I searched 9 crystals that contain aluminium for a band gap of 3.12 eV, allowing 0.10 eV either way, calculating one candidate at a time with TPSS in VASP. All structures come from an earlier relaxation with r2SCAN, and I used them as they were.

The table below gives the known mean atomic mass of every candidate.

```
candidate          mean atomic mass (u)
Sc6AlInN8 (P2)                     32.7
YAl4InN6 (Cm)                      33.0
AlMoN2 (P3m1)                      37.7
AlCu (C2/m)                        45.3
Sc3AlInN5 (Cm)                     34.7
AlCuPd2 (Heusler)                  75.8
Al3In3WO12 (R3)                    42.2
Al2In3Sb5 (C2)                    100.7
ScAl5N6 (P3m1)                     22.0
```

Among crystals that contain aluminium, the earlier calculations mostly pair a higher mean atomic mass with a smaller band gap. I applied this rule only to crystals that contain aluminium when choosing the next candidate.

First I calculated AlMoN2 and got 0.00 eV. The result was below the target, so the next run was ScAl5N6, with its lower mean atomic mass of 22.0 u. It gave 3.05 eV. The value is close enough to 3.12 eV, so this crystal is the one I wanted, found after two runs.